Looking among crystals of four elements for one with a given minimum direct gap

Among 12 crystals of four elements, I looked for one with a minimum direct gap of 2.12 eV (within 0.10 eV), calculating the candidates one after another with LDA in VASP. Before these calculations, all structures had been relaxed with HSE06+D3.

The table below gives the mean atomic mass of each candidate, which is already available.

\begin{tabular}{lrr}
\hline
candidate & structure & mean atomic mass (u) \\
\hline
H4CSN2 & P2\_1/c & 10 \\
TeH5C5N3 & P-1 & 17 \\
H2C4NO & P2\_1/c & 10 \\
H4CSN2 & Pmc2\_1 & 10 \\
HC4NCl & P-1 & 14 \\
In2Bi2Te3S3 & Pm & 113 \\
H4CSN2 & Pnma & 10 \\
H4SeCN2 & P-42\_1m & 15 \\
RuC3Br2O3 & C2/m & 38 \\
Bi2Sb2Te3S3 & Pm & 114 \\
H5C5N3O & P-1 & 9 \\
HC4BrN & P-1 & 20 \\
\hline
\end{tabular}

Among crystals of four elements, earlier results indicate that a higher mean atomic mass usually goes with a smaller minimum direct gap. That trend is used to guide the search.

The first candidate is H4CSN2 (P2_1/c), and its minimum direct gap comes out at 4.19 eV. Being too high, this calls for a candidate with a mean atomic mass that is higher. RuC3Br2O3, at 38 u, gives 2.17 eV. This crystal fits the requirement, so no further candidates need to be checked.